Using PBE in Quantum ESPRESSO, we search 13 crystals that contain germanium for one with a minimum direct gap of 0.73 eV, allowing a deviation of 0.10 eV. Candidates are calculated one at a time. Before these calculations, the structures had been relaxed with another method, PBEsol.

Here are the candidates with their mean atomic mass, which is known in advance.

```
candidate          mean atomic mass (u)
GeO2 (P3_121)                        35
NaLaGe2O6 (I-42m)                    40
SiGeO4 (P2_1/c)                      27
Y3Ge6N11 (P4bm)                      43
ZrSi2GeO8 (C2)                       29
Si3GeO8 (P3)                         24
Y2SiGeO7 (Cm)                        36
Mg2SiGeO6 (R3)                       25
ZrGeO4 (P-42_1m)                     38
GeO2 (I4_1/amd)                      35
SiGe2 (P3m1)                         58
Si3GeO8 (P321)                       24
K2GeF6 (P-3m1)                       29
```

Among crystals that contain germanium, earlier results suggest that the minimum direct gap is mostly smaller when the mean atomic mass is higher. The search makes use of this trend. We begin with Y3Ge6N11. Its minimum direct gap comes out as 2.95 eV. The value lies above the target. We therefore choose a crystal with a higher mean atomic mass, namely SiGe2 (58 u), which gives 0.70 eV. Since this is close enough to 0.73 eV, we have found the crystal and stop here after two runs.